Which of 9 sulfur vacancies has a defect formation energy of 4.42 eV, within 0.10 eV? The defect formation energy is calculated with PBE+D3 in CP2K 2026.2, one candidate at a time.

The following table gives the maximum shift of a host atom for every candidate, taken from earlier calculations.

```
candidate  crystal structure                                                                 defect  max. shift of a host atom (Å)
La2SO2                 P-3m1                                            S vacancy, cell of 29 atoms                            0.0
MgS                rock salt                                            S vacancy, cell of 31 atoms                            0.1
Sn2TeS3                 P3m1                              S vacancy (site 1 of 3), cell of 23 atoms                            0.7
GeSeS                   P3m1                              S vacancy (site 2 of 2), cell of 23 atoms                            0.3
Sn4SeS7                   Pm                              S vacancy (site 4 of 7), cell of 23 atoms                            0.7
Al4TeSe2S               P3m1                                            S vacancy, cell of 31 atoms                            0.1
Sn4Se3S5                  Pm                              S vacancy (site 5 of 5), cell of 23 atoms                            0.7
Al2SeS                 P-6m2  S vacancy, +1.5% biaxial strain in the (0001) plane, cell of 31 atoms                            0.1
SiSnSe2S2                 Pm                    S vacancy (next to 1 Si and 2 Sn), cell of 23 atoms                            0.7
```

For sulfur vacancies, earlier work suggests a general tendency: where the maximum shift of a host atom is larger, the defect formation energy is mostly lower. The search makes use of this.

1. For the S vacancy in Sn2TeS3, the first crystal examined, the result is 1.57 eV.
2. Since the value is too low, the next candidate should have a smaller maximum shift of a host atom. The S vacancy in MgS, with 0.1 Å, gives 4.47 eV.

That matches the target of 4.42 eV, so this crystal is the one being looked for.